Calculations with rigid-ion Morse in LAMMPS are used to find the pressure at which the density of Sr2ZrSnO6 (P4/mmm) comes to 5.97 g/cm³, to within 0.02 g/cm³. Calculations are available only at 0, 3, 6 and 9 GPa.

At 0 GPa, the starting point, the calculation gives 5.73 g/cm³. So far the result is too low. It is known that pressure raises the density. The search therefore moves to 3 GPa, and the result there is 5.82 g/cm³. A linear estimate from the last two runs places the target at about 8.0 GPa. The run is made at 9 GPa, the nearest available setting, and gives 6.00 g/cm³. The target lies between the results at 3 GPa and 9 GPa, so the next run is made at 6 GPa, between the two. It gives 5.92 g/cm³. The results for 6 GPa and 9 GPa, two neighbouring settings, enclose the target of 5.97 g/cm³, and no setting between them is available. Neither result is within the tolerance. The closer one is 9 GPa, with 6.00 g/cm³, and a straight-line estimate reaches the target at about 7.9 GPa.

All runs are listed in the following table in the order of their execution.

```
pressure (GPa)	density (g/cm³)
0	5.73
3	5.82
9	6.00
6	5.92
```